Finding the strain along [0001] under uniaxial stress at which MgB2 (P6/mmm) reaches a given transverse strain

At what strain along [0001] under uniaxial stress does the transverse strain of MgB2 (P6/mmm) reach 0.044 %, to within 0.010 %? We answer this with calculations using PBE in VASP. Runs are available only at -1.6, -0.8, +0.8 and +1.6 %, and no intermediate settings may be used.

A first calculation at −1.6 % yields 0.088 %.

So far the value is too high. Since a crystal that is stretched in one direction usually shrinks across it, the next setting should lie on the side that corrects this, and we therefore try −0.8 %, which gives 0.046 %. The result is within the tolerance of the target, so we stop here, having made two runs.